Here is how I searched 11 crystals of space group P6_3/mmc that contain carbon for a maximum zone-centre phonon frequency without LO shift of 623.11 cm⁻¹, within 5.00 cm⁻¹. The runs used PBE in the unnamed plane-wave code, one candidate at a time. These are the volumes per atom from earlier calculations, one per candidate.

| candidate | volume per atom (Å³) |
|---|---|
| AlW3C2 | 12.60 |
| Nb2AlC | 14.67 |
| Zr3C2 | 15.91 |
| ScGa3C3 | 12.33 |
| Zr2SnC | 18.16 |
| Hf2SnC | 17.54 |
| Ti2AlC | 13.98 |
| Ta3C2 | 13.41 |
| ScTl3C3 | 17.65 |
| Ti2SnC | 15.06 |
| TaC | 13.18 |

I chose by volume per atom. In earlier results for crystals of space group P6_3/mmc that contain carbon, crystals with a larger volume per atom mostly have a lower maximum zone-centre phonon frequency without LO shift.

1. The first run was for ScGa3C3. It gave a maximum zone-centre phonon frequency without LO shift of 674.79 cm⁻¹.
2. The result was above the target. So I went to a larger volume per atom and chose Nb2AlC (14.67 Å³). That gave 632.21 cm⁻¹.
3. From the last two results, a linear estimate suggests a volume per atom of about 15.17 Å³. So I ran Ti2SnC, whose volume per atom of 15.06 Å³ is closest. That gave 602.64 cm⁻¹.

I stopped the search after three runs. We were aiming at 623.11 cm⁻¹, and the crystal did not turn up. From the results and the search rule, its volume per atom should be between 14.67 Å³ and 15.06 Å³. There is no untried candidate in that range. The nearest result was for Nb2AlC, at 632.21 cm⁻¹.